Question: which of 9 films that contain barium has a band gap of 1.2 eV, within 0.1 eV? The band gap is calculated for one candidate at a time with LDA in GPAW 26.7.0. From earlier calculations, the mean nearest-neighbour distance of each candidate is:

| candidate | crystal structure | film | mean nearest-neighbour distance (Å) |
|---|---|---|---|
| Ba2SnO4(001) | – | 13 Å, Ba at the surface | 2.23 |
| BaZn2As2(010) | Pnma | 4.2 Å | 2.54 |
| BaSrSnO4(001) | – | 13 Å, Sr at the surface | 2.20 |
| BaS(110) | rock salt | 8.9 Å | 2.99 |
| Ba2SrS3(001) | – | 9 Å, Ba at the surface | 2.95 |
| BaCuP(11-20) | P6_3/mmc | 4.1 Å | 2.47 |
| Ba2PCl(11-20) | R-3m | 6.8 Å | 3.06 |
| BaSi2(11-20) | P6/mmm | 6.1 Å | 2.72 |
| BaPb3(0001) | R-3m | 5.7 Å | 3.27 |

Guided by earlier results for films that contain barium, where a larger mean nearest-neighbour distance mostly came with a smaller band gap, the search picks candidates accordingly.

Ba2SnO4(001) was calculated first and gives 2.7 eV.

That is too high, so a crystal with a larger mean nearest-neighbour distance is next: BaSi2(11-20), with a mean nearest-neighbour distance of 2.72 Å. It gives 0.0 eV.

The next choice follows a straight line through the last two results, which reaches the target at a mean nearest-neighbour distance near 2.50 Å. Nearest remaining is BaCuP(11-20) (2.47 Å), with 0.7 eV.

After three runs, the search ends without a candidate. The guiding rule and the data collected place the required mean nearest-neighbour distance between 2.23 Å and 2.47 Å, and no remaining untried candidate lies there. Closest result: BaCuP(11-20), with 0.7 eV.